**Screening of crystals of three elements for a given formation energy**

Calculations with SevenNet-0 in SevenNet are made for one candidate at a time to find which of 10 crystals of three elements has a formation energy of −1.01 eV/atom to within 0.09 eV/atom. The table below gives the mean atomic mass of every candidate, known in advance.

| candidate | structure | mean atomic mass (u) |
|---|---|---|
| MgZnSe2 | Cm | 61.91 |
| TiInO3 | R3c | 42.14 |
| NiCu2Ag | P2 | 73.41 |
| InAuO2 | P6_3/mmc | 85.95 |
| Ni6Si2Ge | P-62m | 53.44 |
| CuAg2Sn | P3m1 | 99.50 |
| W2Si3Ge | Cmmm | 87.43 |
| Ca2In2O5 | Ima2 | 43.31 |
| ZrSiO4 | Pmmm | 30.55 |
| MnCoSn2 | Imm2 | 87.82 |

Earlier results for crystals of three elements show that those with a higher mean atomic mass mostly have a higher formation energy. This guides the choice of candidates.

First candidate: Ca2In2O5. Calculated formation energy: −2.17 eV/atom. The result is too low. NiCu2Ag, with a higher mean atomic mass (73.41 u), follows and gives 0.16 eV/atom. The last two results, joined by a straight line, point to a mean atomic mass of roughly 58.30 u. Next: MgZnSe2 (61.91 u), result −0.97 eV/atom. This is the crystal that was looked for, and the search ends.